## The density of NaLi2TiCuSe4 (P-42m) as a function of biaxial strain in the (001) plane: locating the target

The question for NaLi2TiCuSe4 (P-42m) is at which biaxial strain in the (001) plane its density reaches 3.567 g/cm³, within 0.007 g/cm³. We are answering it with PET-MAD-S 1.6 calculations in UPET. Runs are only possible at -3, -2, -1 and 0 %.

First up is the run at 0 %, which gives 3.472 g/cm³. Our current value is too low, and stretching a crystal usually lowers its density. That tells us which side to search, so the next setting was -1 %, giving 3.522 g/cm³. From the last two points, a straight line hits the target at roughly -1.9 %. The closest setting on offer is -2 %, with a result of 3.571 g/cm³. This meets the target: -2 % gives 3.571 g/cm³, after three runs.